To find a crystal with a minimum direct gap of 2.05 eV (within 0.10 eV) among 9 crystals of three elements, I ran PW91 calculations in GPAW 26.7.0, one candidate after another. The structures had already been relaxed with PBE before any of these calculations.

We already have the mean atomic mass for all of them, as listed here.

| candidate | structure | mean atomic mass (u) |
|---|---|---|
| InCuO2 | Pna2_1 | 53 |
| AlGa3O6 | R3 | 33 |
| GeSe4C | Cc | 67 |
| Ga3InO6 | R3 | 42 |
| NaHO | P2_1/m | 13 |
| TiSiO4 | C2 | 23 |
| LiCoO2 | R-3m | 24 |
| Si2CO6 | C222 | 18 |
| Al4AsP3 | Cm | 34 |

I chose candidates with one trend in mind: in earlier results for crystals of three elements, those with a higher mean atomic mass tend to have a smaller minimum direct gap. The first candidate was AlGa3O6, with a minimum direct gap of 3.22 eV. Since the result is above the target, I picked InCuO2, whose mean atomic mass is higher, at 53 u. It came out at 0.52 eV. A linear estimate from the last two points suggests a mean atomic mass of roughly 42 u. The closest remaining candidate is Ga3InO6 at 42 u, which gave 2.00 eV. This crystal fits the target, so no further candidates needed checking.